The elastic constant C11 as a search criterion across crystals that contain aluminium

We search 10 crystals that contain aluminium for an elastic constant C11 of 89 GPa. The tolerance is 10 GPa. Candidates are calculated one after the other with PET-OMat-S in UPET. Earlier calculations provide the following values of formation energy.

```
candidate   structure  formation energy (eV/atom)
Al3CoAg          P3m1                       -0.28
ScAlGaN3         I4mm                       -1.01
AlFe3Ge         Pm-3m                        0.78
AlGaSbN           R3m                       -0.07
TiAl3Co3W       P-4m2                       -0.20
Al3In3As5P       P3m1                       -0.34
ScAl4Ga3N8       R-3m                       -0.85
Al3BiSb2        I-4m2                       -0.06
Al5Fe3         P4/mmm                       -0.36
Al2CuRh          P4mm                       -0.50
```

Earlier results for crystals that contain aluminium show that a higher formation energy mostly goes with a lower elastic constant C11. This guides the choice.

1. A first calculation, for ScAlGaN3, gives 419 GPa.
2. Since the value is too high, we try Al3BiSb2. Its formation energy of -0.06 eV/atom is higher. The result is 85 GPa.

The result is close enough to 89 GPa, so this is the crystal looked for.